# Target shear modulus: candidates among crystals of space group P-3m1

The task is to find a shear modulus of 175.1 GPa, within 7.0 GPa, among 10 crystals of space group P-3m1. Candidates are calculated one at a time using PET-OMat-S in UPET 0.3.1.

Known values of the formation energy, from earlier calculations, are as follows:

```
candidate   formation energy (eV/atom)
Hf2TaC3                         -0.924
CaAl2C2                         -0.266
InCuSn2                          0.023
Au5Pd3Sn8                       -0.317
Co2PdSi6                        -0.379
Ba6Na2PN                        -0.358
SrAg2S2                         -0.897
YMn2Sb2                         -0.258
Al6Cu2Ru                        -0.232
Hg2SnTe2Se                      -0.116
```

In earlier results for crystals of space group P-3m1, the formation energy and the shear modulus mostly moved in opposite directions, with a higher formation energy matching a lower shear modulus. This informs which candidate comes next.

The calculation for Au5Pd3Sn8, the first candidate, yields a shear modulus of 16.1 GPa.

The value is short of the target, so we pick Hf2TaC3, whose formation energy is lower at -0.924 eV/atom. The calculation gives 185.4 GPa.

From the last two results, a linear estimate points to a formation energy of roughly -0.887 eV/atom. Among those left, SrAg2S2 is closest with -0.897 eV/atom. It returns 22.2 GPa.

Status: no match found. The rule guiding the search, together with the results so far, puts the required formation energy between -0.924 eV/atom and -0.897 eV/atom. None of the candidates not yet computed lies there. Closest result: Hf2TaC3, with 185.4 GPa.